Among 14 crystals of space group Imm2, a crystal with a Young's modulus of 533.3 GPa, within 10.0 GPa, is sought. Each Young's modulus comes from a PET-OMat-S calculation in UPET, done one candidate after another.

Values of the volume per atom from earlier calculations are collected below for all candidates.

```
candidate	volume per atom (Å³)
TiTa2NbO8	11.83
Al4W4BiSb3	17.78
GaIn4As5	28.42
GaIn2As2P	26.49
BaAl2In2	27.29
GeSn5C4	18.53
Ti3MoCN	12.87
Ga2In3As3P2	25.91
GaIn4SbAs4	29.68
Li3CoNi5Ge3	11.31
Hf2VCN2	11.09
NbVN2	9.94
TiSnP2N6	13.58
Nb2AsP	17.01
```

The choice is guided by earlier results for crystals of space group Imm2: those with a larger volume per atom mostly have a lower Young's modulus.

The search begins with Nb2AsP, which gives 241.2 GPa. NbVN2 follows, as its volume per atom of 9.94 Å³ is smaller and the last result was too low. The result is 534.8 GPa. This is within the tolerance of the target, so this crystal is the one sought.